The biaxial strain in the (001) plane at which ZrHfO4 (Pmmn) reaches a chosen minimum direct gap

The question was at which biaxial strain in the (001) plane the minimum direct gap of ZrHfO4 (Pmmn) comes to 4.125 eV, within 0.020 eV. I answered it by calculations with PBEsol in VASP 6.6.1. Runs are possible only at the following settings: -1.5, -0.75, 0, +0.75 and +1.5 %.

The starting point was 0 %, where the result was 4.183 eV.

Since the value was too high and the direction was not yet known, I made a second run at +0.75 %, obtaining 4.112 eV. As this is within the tolerance, no further runs were needed. The search took two runs in total.